The search looks among 14 crystals of space group I-42d for one with a minimum optical phonon frequency of 107.90 cm⁻¹ ± 5.00 cm⁻¹. Candidates are calculated one by one with MACE-MPA-0 in MACE. For each candidate, the volume per atom is known from earlier calculations:

```
candidate,volume per atom (Å³)
InCuSe2,25.43
MgGeN2,12.16
GaCuS2,19.20
KInSe2,34.29
BeSnP2,20.01
GaAgSe2,25.85
LiGaSe2,24.19
CdSnP2,26.27
ZrSe2,36.75
Al2CS,15.08
AgInTe2,35.09
AgBO2,9.53
AlAgSe2,25.39
InAgSe2,29.15
```

Earlier results for crystals of space group I-42d show that those with a larger volume per atom mostly have a lower minimum optical phonon frequency. This guides the choice of candidates. For Al2CS, the first candidate, the minimum optical phonon frequency comes out at 148.28 cm⁻¹. The result exceeds the target. Moving to a larger volume per atom, we take BeSnP2 (20.01 Å³), which gives 106.66 cm⁻¹. This crystal fits the requirement within the tolerance, which completes the search after two runs.